Target: a band gap of 4.214 eV within 0.200 eV. Candidates: 15 crystals of space group R3. Calculations: AM05, SIESTA, one at a time.

For each candidate, the formation energy is already available from earlier calculations:

```
candidate   formation energy (eV/atom)
AlGa2InO6                        -2.04
LaY2ScO6                         -3.54
Ga2BN3                           -0.70
Li2TiMoO6                        -2.42
LaScAlBiO6                       -2.67
Li2BiAsO6                        -1.30
Sc3GaO6                          -3.14
Ti2FeRuO6                        -2.11
Li2BiSbO6                        -1.34
Cd2GeSnO6                        -1.36
AlGaIn2O6                        -1.97
Ti2RuBiO6                        -1.96
Mg2HfGeO6                        -2.62
NaLiTaNbO6                       -2.62
AlGa2N3                          -0.96
```

In earlier results for crystals of space group R3, the band gap is mostly smaller where the formation energy is higher. This is used to select among the candidates.

First, AlGaIn2O6. Result: 1.937 eV. Too low. Next candidate, lower in formation energy: Sc3GaO6 (-3.14 eV/atom), with 4.272 eV. The result matches the target 4.214 eV, so this is the crystal looked for. The search stops after two runs.